One of 10 crystals that contain silicon is wanted with a band gap of 5.725 eV, within 0.200 eV. Candidates are calculated one at a time with mBJ, using VASP. Before these calculations, the crystal structures had been relaxed with a different method, PBEsol. The table below lists the mean atomic mass of each candidate, which is already known.

| candidate | structure | mean atomic mass (u) |
|---|---|---|
| Mg2SiO4 | spinel | 20.1 |
| Si3Ge3N8 | P-6 | 29.6 |
| Zr3SiO8 | P2/m | 35.8 |
| Zn4SiS6 | Cc | 43.8 |
| ZnSi2GeO7 | C2 | 27.8 |
| SiGeSn2N4 | Cm | 49.3 |
| Si3GeP4SeO | P1 | 37.6 |
| Rb2SiF6 | Fm-3m | 34.8 |
| Li4Zr2SiGeO10 | P-4m2 | 26.2 |
| HfSiGePbO8 | P2 | 51.2 |

Earlier results for crystals that contain silicon offer a useful guide: among them, a higher mean atomic mass mostly goes with a smaller band gap. That pattern shapes the choice of which candidate to try.

1. To start with, ZnSi2GeO7 is calculated and gives 5.340 eV.
2. Since the value is below the target, the search moves to a crystal with a lower mean atomic mass, namely Li4Zr2SiGeO10 (26.2 u), which gives 5.757 eV.

That is within the tolerance, so this crystal is the one the search was looking for, found after two runs.